**A search among crystals that contain nitrogen for a specified heat capacity at 300 K**

Which of 16 crystals that contain nitrogen has a heat capacity at 300 K of 11.45 J/(K·mol of atoms), within 0.40 J/(K·mol of atoms)? The heat capacity at 300 K is calculated for one candidate at a time with PBEsol in VASP.

Earlier calculations provide the volume per atom for every candidate, as given in the following table.

| candidate | structure | volume per atom (Å³) |
|---|---|---|
| Sc2GaN3 | I4/mmm | 10.712 |
| CdCN2 | R-3m | 13.109 |
| VWN2 | P-6m2 | 9.275 |
| Ti3AlN4 | Pm-3m | 9.137 |
| GaAlN2 | P4/mmm | 8.874 |
| Sc3GaN4 | I4/mmm | 10.844 |
| AlIn2N3 | P-3m1 | 11.140 |
| GaAl3N4 | P-4m2 | 10.699 |
| AlB5N6 | P31m | 6.552 |
| TiWN2 | P-6m2 | 9.651 |
| GaB3N4 | P-43m | 7.127 |
| Sc3HfN4 | Pm-3m | 11.153 |
| InBN2 | I-42d | 9.558 |
| AlN | P4_2/mnm | 10.891 |
| ScGaN2 | R-3m | 10.303 |
| Ga3AsN2 | I-4m2 | 14.551 |

For crystals that contain nitrogen, previous results indicate that the heat capacity at 300 K is mostly higher where the volume per atom is larger. The choice of candidates is guided accordingly.

The first candidate is AlN, with a heat capacity at 300 K of 15.36 J/(K·mol of atoms). Being too high, the last result points to a smaller volume per atom. GaAlN2, with 8.874 Å³, is calculated next and gives 18.62 J/(K·mol of atoms). The result for GaAlN2 moved away from the target, contrary to the rule of thumb, so volume per atom is not all that matters. The search continues. Since the value exceeds the target, the next candidate has a smaller volume per atom. This is AlB5N6 (6.552 Å³), which yields 9.89 J/(K·mol of atoms). The straight line through the two most recent results reaches the target near a volume per atom of 6.967 Å³. GaB3N4, with 7.127 Å³, is the closest candidate left. Its result is 11.68 J/(K·mol of atoms). With this result inside the tolerance, the crystal is identified and the search stops.